The runs below search 12 films that contain tellurium for one with an electron affinity of 3.7 eV, within 0.1 eV. Candidates are taken in turn, and each is calculated with PBE0@PBE in GPAW. The geometries come from an earlier relaxation with r2SCAN and were kept as they were for the present calculations.

Earlier calculations supply the band gap of the candidates, and the table below gathers these values.

| candidate | crystal structure | film | band gap (eV) |
|---|---|---|---|
| ZnCdTe2(11-20) | P3m1 | 4.4 Å | 3.9 |
| Ge6TeSe5(010) | Cm | 5.9 Å | 2.1 |
| CdTe(11-20) | wurtzite | 9.2 Å | 3.0 |
| ZnCd2Te2Se(010) | Imm2 | 8.8 Å | 2.6 |
| Mg3Zn2CdTe6(10-10) | P31m | 20.1 Å | 3.1 |
| SrTe(110) | rock salt | 11.9 Å | 2.9 |
| Cs2TeCl6(111) | Fm-3m | 18.1 Å | 4.2 |
| Mg5Te3Se2(100) | C2/m | 18.3 Å | 2.5 |
| PbTe(110) | rock salt | 13.7 Å | 1.9 |
| ZrGeTe4(110) | Cmc2_1 | 11.6 Å | 1.6 |
| MgTe(110) | rock salt | 4.2 Å | 3.0 |
| Cd2HgTe2S(010) | Imm2 | 4.5 Å | 2.9 |

In earlier results for films that contain tellurium, a smaller electron affinity mostly appears together with a larger band gap, and the search used this relation to decide which candidates to calculate. A first calculation, for Mg3Zn2CdTe6(10-10), returns 3.2 eV. The result is too low. A crystal with a smaller band gap is chosen next, namely Mg5Te3Se2(100), with 2.5 eV, and the calculation gives 3.4 eV. From a straight line through the previous two points, the target should correspond to a band gap of about 1.6 eV. The candidate nearest to this is ZrGeTe4(110), with 1.6 eV, which gives 3.7 eV. With 3.7 eV, ZrGeTe4(110) meets the target of 3.7 eV after three runs.